### Which crystal to pick among films with (10-10) faces that contain magnesium for a target work function

The goal here is to find, among 12 films with (10-10) faces that contain magnesium, one with a work function of 2.6 eV, within 0.1 eV. Candidates were calculated one after another with PBEsol in VASP.

The table lists the mean nearest-neighbour distance of the candidates, as obtained in earlier calculations.

\begin{tabular}{lrrr}
\hline
candidate & crystal structure & film & mean nearest-neighbour distance (Å) \\
\hline
Mg10CdPb(10-10) & P-62m & 4.8 Å & 3.084 \\
Ba4Mg7In(10-10) & – & 11 Å, In at the surface & 3.305 \\
Mg2Zn3CuO6(10-10) & – & 10 Å, Cu at the surface & 1.977 \\
Mg(10-10) & hcp & 16.5 Å & 3.123 \\
Mg2Pb(10-10) & CdI2 type & 5.9 Å & 2.974 \\
MgTa6Ga2C3(10-10) & – & 8 Å, Mg at the surface & 2.304 \\
SrMg2(10-10) & P6\_3/mmc & 5.6 Å & 3.250 \\
Mg4NiO5(10-10) & – & 14 Å, Ni at the surface & 1.921 \\
Mg5Pb(10-10) & P-62m & 19.3 Å & 3.140 \\
LiMg2(10-10) & P-3m1 & 5.5 Å & 3.013 \\
Sr5Mg(10-10) & R32 & 4.0 Å & 3.824 \\
Y3Mg3InTl2(10-10) & – & 13 Å, In at the surface & 2.980 \\
\hline
\end{tabular}

Within films with (10-10) faces that contain magnesium, the mean nearest-neighbour distance and the work function have mostly moved in opposite directions in earlier results: a larger mean nearest-neighbour distance, a smaller work function. That helps decide where to look. Starting with SrMg2(10-10), the calculated work function is 2.8 eV. Above the target, so the search turns to a larger mean nearest-neighbour distance. For Ba4Mg7In(10-10), with a mean nearest-neighbour distance of 3.305 Å, the result is 2.5 eV. The search is finished: this is the crystal that was sought, found after two runs.